For FeNiB2 (Amm2), the strain along [010] under uniaxial stress that gives a mean nearest-neighbour distance of 1.9464 Å within 0.0005 Å is determined with MACE-MPA-0, using MACE 0.3.16. Runs are possible only at the following settings: -2, -1, 0, +1 and +2 %.

The initial calculation is performed at 0 % and yields 1.9517 Å. The value lies above the target. To establish the direction, a further run is made at +2 %, which gives 1.9466 Å. This is within the tolerance, and the search ends after two runs.